Setting the band gap of MoTeSe (R3m) by biaxial strain in the (0001) plane

For MoTeSe (R3m), we look for the biaxial strain in the (0001) plane that brings the band gap to 0.506 eV, to within 0.008 eV, using PBE+rVV10L calculations in VASP. Before these calculations, the crystal structures were relaxed with PBE+D3(BJ). Runs can be done only at 0, +1, +2 and +3 %, and at no other settings.

The first run, at 0 %, gives 0.542 eV. Run one used an extreme setting, and its value was too high. That leaves settings on one side only, and +2 % comes next, giving 0.480 eV. A straight line through the last two runs reaches the target at about +1.2 %. The nearest available setting is +1 %, which gives 0.510 eV. That falls within tolerance, which finishes the search in three runs.